### A target ionisation energy among films that contain cadmium

We have 11 films that contain cadmium and want one whose ionisation energy is 5.705 eV, plus or minus 0.080 eV. One candidate at a time, we calculate it with PBEsol in GPAW. Just so it's clear, the relaxation of the structures was done earlier, with PBE. The table below lists the band gap for every candidate, taken from earlier calculations.

```
candidate,crystal structure,film,band gap (eV)
CdO(110),zinc blende,9.1 Å,0.558
ZnCdSeS(11-20),P3m1,4.1 Å,2.467
BaCd2Sb2(10-11),P-3m1,3.7 Å,0.664
Be2Cd2TeS3(11-20),P3m1,3.9 Å,2.866
CdSiAs2(110),I-42d,6.3 Å,0.447
Cd3SeS2(11-20),P3m1,8.5 Å,1.535
Zn2CdTe3(11-20),P3m1,6.7 Å,1.669
SrCdPbP2(0001),–,"15 Å, Pb at the surface",0.328
SrZnCdP2(0001),–,"15 Å, Zn at the surface",0.414
Cd2TeS(11-20),R3m,4.4 Å,2.012
MgCdSe2(11-20),P3m1,8.6 Å,1.984
```

Earlier results for films that contain cadmium show that those with a larger band gap mostly have a higher ionisation energy. That gives us a way to choose the next candidate. First we calculate CdSiAs2(110). The result is 5.139 eV. Since that's too low, we look for a larger band gap. For BaCd2Sb2(10-11) the band gap is 0.664 eV, and the result is 4.059 eV. Against what the rule of thumb suggests, BaCd2Sb2(10-11) takes us further from the target, which shows the band gap isn't the whole story. Since that's too low, we look for a larger band gap. For ZnCdSeS(11-20) the band gap is 2.467 eV, and the result is 6.156 eV. A straight line through the last two results puts the target at a band gap of about 2.079 eV. Of the crystals left, Cd2TeS(11-20) comes nearest with 2.012 eV, and it gives 5.747 eV. That is within the tolerance, so this crystal is the one we were looking for, found after four runs.